Question: at which biaxial strain in the (0001) plane does the volume per atom of Al2GaP2N (P3m1) reach 16.670 Å³, within 0.030 Å³? Calculations with PBEsol in VASP are used to answer it. The settings at which a run can be performed are -2.25, -1.5, -0.75 and 0 %, and no intermediate values are available.

Run 1 is made at 0 %. Result: 16.863 Å³.
The current value is too high. Since stretching a crystal usually gives it more volume, the next run moves to −0.75 %, which gives 16.677 Å³.
This is within the tolerance of the target, and the search stops after two runs.